The search covers 11 crystals of space group R-3 that contain oxygen, with the aim of finding a minimum direct gap of 3.90 eV (tolerance 0.20 eV). Candidates were calculated one after another with LDA in SIESTA. Atomic positions and cell parameters were taken from earlier relaxations with PBE. Each candidate is listed below with its mean atomic mass, which was available before the search.

| candidate | mean atomic mass (u) |
|---|---|
| Li2NbBiO6 | 41 |
| ZnGeO3 | 37 |
| Na2TaAsO6 | 40 |
| AlBiO3 | 57 |
| ZnSiO3 | 28 |
| AlInO3 | 38 |
| ZnSnO3 | 46 |
| TaAg2AsO6 | 57 |
| AlGaO3 | 29 |
| Al2O3 | 20 |
| Li8HfO6 | 22 |

Earlier results for crystals of space group R-3 that contain oxygen show that those with a higher mean atomic mass mostly have a smaller minimum direct gap. This trend guided the choice of candidates. Starting with Li2NbBiO6, the minimum direct gap comes out as 1.40 eV. The value lies below the target. Li8HfO6, whose mean atomic mass is lower at 22 u, was calculated next and gives 5.48 eV. A straight line through the last two results puts the target at a mean atomic mass of about 29 u. Of the remaining candidates, AlGaO3 (29 u) comes nearest and gives 3.81 eV. This crystal meets the criterion, and the search stops here.